**A target effective electron mass among crystals of four elements**

We look for an effective electron mass of 0.437 mₑ, within 0.020 mₑ, among 10 crystals of four elements. The candidates are calculated one after the other with r2SCAN, run in GPAW 26.7.0. The atomic positions and cell shapes had already been relaxed with PBE. The present calculations start from those structures.

Earlier calculations provide a useful starting point. The table lists the band gap of every candidate.

| candidate | band gap (eV) |
|---|---|
| BaLaGaO4 (I4mm) | 3.5 |
| Al2Ga3InP6 (Pm) | 1.8 |
| AlGaSbP (Cm) | 0.9 |
| Al4Sb2AsP (Pm) | 1.0 |
| Cs2NaYF6 (Fm-3m) | 7.8 |
| ScAlGa2N4 (P3m1) | 2.9 |
| Li2ZnGe2O6 (P2) | 3.3 |
| SrY2SnO6 (R32) | 1.8 |
| CsTlHBr (P4mm) | 2.1 |
| Li8GePbO8 (Amm2) | 2.4 |

We can make use of earlier results for crystals of four elements. In those, the band gap and the effective electron mass mostly rise together, so a larger band gap points to a larger effective electron mass.

First in line is ScAlGa2N4. The calculated effective electron mass is 0.243 mₑ. Too low. To bring the value up, we move to a larger band gap. The next candidate is BaLaGaO4 with 3.5 eV, and it gives 0.624 mₑ. Drawing a straight line through the last two results, we expect the target near a band gap of 3.2 eV. The closest remaining candidate is Li2ZnGe2O6 at 3.3 eV, and it gives 0.429 mₑ. This is within the tolerance of the target, so this crystal is the one we were looking for.